The mean nearest-neighbour distance of KCu4As2 (R-3m) should come to 2.610 Å, within 0.002 Å. I search over the biaxial strain in the (0001) plane, with PW91 in SIESTA. Only -1.5, 0, +1.5 and +3 % can be computed, so I stay with those.

First run, at +1.5 %: 2.623 Å. I need to correct a value that is too high. Given that stretching a crystal usually moves its atoms apart, the setting to try is 0 %. It yields 2.610 Å. That meets the target of 2.610 Å, and I end the search.